### Which of the crystals of space group P3m1 has the wanted c-axis lattice thermal conductivity at 300 K

Target: c-axis lattice thermal conductivity at 300 K equal to 17.2 W/(m K) within 0.8 W/(m K), among 13 crystals of space group P3m1. Method r2SCAN, code unnamed, one candidate per run. Candidates with their known mean atomic mass:

| candidate | mean atomic mass (u) |
|---|---|
| Mg2Zn2TeS3 | 50.39 |
| Cd6Te3Se2S | 103.94 |
| Al2In4As5P | 76.57 |
| Cd6SeS5 | 76.14 |
| Al6SbAs3P2 | 47.53 |
| Al3GaIn2P6 | 47.18 |
| Al3SbAsP | 51.43 |
| AlGaSbAs | 73.35 |
| Al3GaIn2Sb6 | 92.57 |
| ZnCd3S4 | 66.36 |
| Al3GaIn2As6 | 69.15 |
| AlGa2SbAs2 | 73.01 |
| Al3GaIn2N6 | 38.70 |

For crystals of space group P3m1, previous results show a trend: higher mean atomic mass, mostly lower c-axis lattice thermal conductivity at 300 K. The choice of candidates follows it.

First candidate: Mg2Zn2TeS3, with a c-axis lattice thermal conductivity at 300 K of 4.1 W/(m K). The result is too low. Al3GaIn2N6, whose mean atomic mass is 38.70 u and so lower, gives 26.7 W/(m K). A straight line through the last two results puts the target at a mean atomic mass of about 43.61 u. The closest remaining candidate is Al3GaIn2P6 (47.18 u), which gives 16.6 W/(m K). That is close enough to 17.2 W/(m K) to be within the tolerance, so this crystal is the one sought.